A density of 4.2 g/cm³, within 0.2 g/cm³, is the target for a search among 8 crystals that contain vanadium. The calculations use SevenNet-l3i5 in SevenNet, one candidate after another.

The table lists the known mean atomic mass of every candidate.

| candidate | structure | mean atomic mass (u) |
|---|---|---|
| Zr2V2SiGe | P4mm | 64.17 |
| HfVCu2O4 | P4/mmm | 52.56 |
| V3N5 | Cmcm | 27.86 |
| HfVO4 | P2_1/c | 48.90 |
| YVO4 | I4_1/amd | 33.97 |
| HfTiNbVSi8 | Cm | 49.57 |
| VW2Si6 | Fmmm | 65.24 |
| ZrVMo2 | P2/m | 83.52 |

The search is guided by a trend seen in earlier results for crystals that contain vanadium: where the mean atomic mass is higher, the density is mostly higher as well.

For the first candidate, ZrVMo2, the density comes out as 8.3 g/cm³. The result is too high. A crystal with a lower mean atomic mass follows, HfVO4 at 48.90 u, and gives 7.1 g/cm³. This is too high, so the next candidate has a lower mean atomic mass: V3N5, at 27.86 u. It gives 4.3 g/cm³. This crystal meets the target of 4.2 g/cm³ within the tolerance and is the one that was looked for.